**A crystal with the chosen density among crystals that contain arsenic**

Among 11 crystals that contain arsenic, which one reaches a density of 3.92 g/cm³, to within 0.10 g/cm³? Candidates are calculated one by one with PBEsol in VASP.

The candidates and their known mean atomic masses are:

| candidate | structure | mean atomic mass (u) |
|---|---|---|
| AlIn4As5 | Imm2 | 86.09 |
| YSc3AlInAs6 | Pmm2 | 67.93 |
| SbAsTe2S | Cm | 96.79 |
| Mg6Bi3As | Cm | 84.77 |
| Al2GaInSb2AsP | Cm | 73.49 |
| BaInAuAs2 | P3m1 | 119.79 |
| KCo2SbAs | I4mm | 70.73 |
| InAs | P4/mmm | 94.87 |
| Al7Sb2As5 | R3m | 57.64 |
| GaB2AsN4 | Pm | 27.79 |
| Al8As5P3 | Pm | 42.71 |

The choice is guided by earlier results for crystals that contain arsenic. In these, crystals with a higher mean atomic mass mostly also have a higher density. I start with BaInAuAs2, which gives 7.33 g/cm³. Since the value is too high, a lower mean atomic mass is needed. Al8As5P3 has 42.71 u and gives 3.23 g/cm³. The last two results, on a straight line, call for a mean atomic mass near 55.68 u. Al7Sb2As5 comes closest with 57.64 u and gives 3.88 g/cm³. So this is the crystal that fits the target of 3.92 g/cm³. The search ends after three runs.